# Searching among crystals of four elements for a chosen minimum direct gap

Among 12 crystals of four elements, we look for one with a minimum direct gap of 6.7 eV, within 0.2 eV. The minimum direct gap is calculated for one candidate at a time with PBE0 in VASP. These calculations start from structures that had already been relaxed, using PBEsol rather than the method applied here. To guide the choice, the table below gives the mean atomic mass of each candidate, which is known in advance.

```
candidate   structure  mean atomic mass (u)
Ba2SrSn3O9       Cmmm                 57.49
MgZn2TeSe2       P3m1                 73.43
Sr2TaBiO6         R-3                 66.12
Sr2HfSnO6        I4/m                 56.84
HfTiPb2O6        Pmm2                 73.68
ZrTiPb2O6        Amm2                 64.95
BaCuTeF        P4/nmm                 86.87
KLaHf2O6       P4/mmm                 63.10
MgCd3Se2S2        R3m                 72.95
YScSi2O7           C2                 27.46
TiSnPb2O6        Pmm2                 67.70
K5AuI2O2         Pbam                 67.83
```

In earlier results for crystals of four elements, the mean atomic mass and the minimum direct gap have mostly moved in opposite directions, so that a higher mean atomic mass meant a smaller minimum direct gap. The search follows this trend.

First in line is Ba2SrSn3O9, with a result of 3.6 eV. Since the value falls short, the search moves to YScSi2O7, whose mean atomic mass of 27.46 u is lower. It gives 7.6 eV. Too high, so we move to a higher mean atomic mass. The choice is Sr2HfSnO6, whose mean atomic mass is 56.84 u, and its result is 6.7 eV. That result lies within the tolerance, which makes this crystal the one being sought. The search ends after three runs.